Density of InAgO2 (R-3m) as a function of strain along [11-20] under uniaxial stress

Problem: find the strain along [11-20] under uniaxial stress for which the density of InAgO2 (R-3m) equals 7.213 g/cm³ within a tolerance of 0.006 g/cm³. Calculations use HSE06 in the unnamed plane-wave code. Consider only -3, -2, -1 and 0 %, since runs at any other setting are not possible here.

The first run, at -1 %, gives 7.177 g/cm³. The current result is too low. It is known that stretching a crystal usually lowers its density. The search therefore moves to -2 %, which gives 7.214 g/cm³. This lies within the tolerance, and the search ends.